One by one, 12 crystals of space group Cmmm are calculated with vdW-DF-C09 in SIESTA, with the goal of finding a density of 8.824 g/cm³ within 0.400 g/cm³. For every candidate, the mean atomic mass is known in advance and is given in the following table.

| candidate | mean atomic mass (u) |
|---|---|
| HfTi3N4 | 47.26 |
| WSO | 77.30 |
| Al8CoRh2IrRu4 | 67.32 |
| TiNbO4 | 34.13 |
| CuIr | 127.88 |
| CoCu | 61.24 |
| Al6Ni2CuPt3 | 77.34 |
| HfW3N4 | 98.25 |
| VGaO4 | 30.78 |
| TaNbW4 | 168.20 |
| FeCoF4 | 31.80 |
| AlCu | 45.26 |

Among crystals of space group Cmmm, a higher mean atomic mass has mostly gone together with a higher density in earlier results, and the search makes use of this. For HfTi3N4, the first candidate, the calculated density is 7.863 g/cm³. That falls short of the target, which points to a higher mean atomic mass. The next candidate is Al8CoRh2IrRu4 (67.32 u), and it yields 8.470 g/cm³. Since this result falls within the tolerance, this is the crystal that was sought, found after two runs.